### Share of Te replaced by Se as a means of setting the Debye temperature of TiSn3Te4S4 (C2/m)

Using UPET and PET-OMAD-S, a series of runs was performed on TiSn3Te4S4 (C2/m) to locate the share of Te replaced by Se at which its Debye temperature equals 215.2 K within 4.0 K. Runs can be carried out at 25, 50, 75 and 100 % and at no other settings.

The first run, at 50 %, gives 207.7 K. Being below the target, the first value does not by itself indicate how to proceed, so 75 % is tried next and gives 227.5 K. The results for 50 % and 75 %, which are neighbours among the available settings, lie on opposite sides of 215.2 K, and neither is within the tolerance. The closest result is that of 50 %, namely 207.7 K. Drawing a straight line between the two results, the target is met at about 59 %.